Here is the search for a formation energy of -0.9736 eV/atom, within 0.0200 eV/atom, among 14 crystals that contain tungsten. The formation energy was calculated for one candidate at a time, with PBE+D3(BJ) in VASP. From earlier calculations, the mean nearest-neighbour distance of each candidate is as follows:

| candidate | mean nearest-neighbour distance (Å) |
|---|---|
| V2WMoS8 (P-6m2) | 2.37 |
| W3MoS8 (Cm) | 2.40 |
| ReW2MoS8 (Cm) | 2.40 |
| W3MoSe4S4 (P3m1) | 2.46 |
| HfW3Te2Se6 (P3m1) | 2.60 |
| HfVW2S8 (Pmm2) | 2.40 |
| W3MoTe3Se4S (Pm) | 2.55 |
| Nb3WTeSe7 (P3m1) | 2.60 |
| Hf2W2TeSe7 (P3m1) | 2.62 |
| WMo3Te2Se4S2 (Pm) | 2.50 |
| NbW3Se4S4 (P-6m2) | 2.49 |
| TaWTeSe3 (Imm2) | 2.59 |
| TiWTeSe3 (P3m1) | 2.58 |
| Ti2W2Se7S (Pm) | 2.51 |

Earlier results for crystals that contain tungsten show that those with a larger mean nearest-neighbour distance mostly have a higher formation energy, and I used that to guide the choice.

The search began with W3MoSe4S4, giving -0.7641 eV/atom. Being above the target, this pointed towards a smaller mean nearest-neighbour distance, so I took V2WMoS8 next, with a mean nearest-neighbour distance of 2.37 Å, and got -0.9840 eV/atom. This crystal fits the target, so no further candidates needed checking.